The aim is to find the strain along [001] under uniaxial stress at which the band gap of Mg3BN3 (P4/mmm) reaches 0.740 eV, within 0.009 eV. Calculations with MS1 in VASP are used to answer this. Calculations are available only at the settings 0, +0.5, +1 and +1.5 %.

The first run, at +1.5 %, gives 0.764 eV. First run: extreme setting, value too high. Only the settings on one side remain, so +0.5 % comes next. Result: 0.674 eV. A straight line fitted to the previous two runs crosses the target at about +1.23 %. The next calculation uses the closest available setting, +1 %, and yields 0.721 eV. Between the neighbouring settings +1 % and +1.5 %, the result passes the target of 0.740 eV, but neither setting gives a value within the tolerance. The closest result, 0.721 eV, belongs to +1 %. A linear estimate between the two puts the target at about +1.22 %.